At which share of O replaced by N does the lattice parameter b of TiO2 (C2/m) reach 3.7551 Å, within 0.0002 Å? Calculations with PBE in the unnamed plane-wave code answer this. The available settings are 0, 3.12, 6.25 and 12.5 %, and no other values can be run.

A first run is made at 6.25 %, and it gives 3.7537 Å. The value is below the target. With only one run, the direction is not yet known, so we try 3.12 % as well and obtain 3.7543 Å. The direction was right, the step too short. A run at 0 %, further in the same direction, gives 3.7555 Å. The closest result is the one for 0 %, at 3.7555 Å, but it is still outside the tolerance. The target of 3.7551 Å lies between the results for the neighbouring settings 0 % and 3.12 %, and a straight line between those two results reaches it at about 1.0 %.